Target: Fermi velocity of In2TeS (R-3m) equal to 7.705 ×10⁵ m/s, within 0.010 ×10⁵ m/s. The pressure needed is found from WC calculations in FLEUR. Geometries: relaxed earlier with PBEsol. No settings other than 0, 0.5, 1 and 1.5 GPa can be run.

A first run at 0 GPa gives 7.490 ×10⁵ m/s.

With the first value too low and the first setting already at the edge of the range, all remaining candidates lie on one side. The run at 1 GPa followed, giving 7.639 ×10⁵ m/s.

By a straight line through the two latest results, the target lies at about 1.44 GPa. The run at 1.5 GPa, nearest to it, gives 7.709 ×10⁵ m/s.

This falls within the tolerance, so no further settings were tried.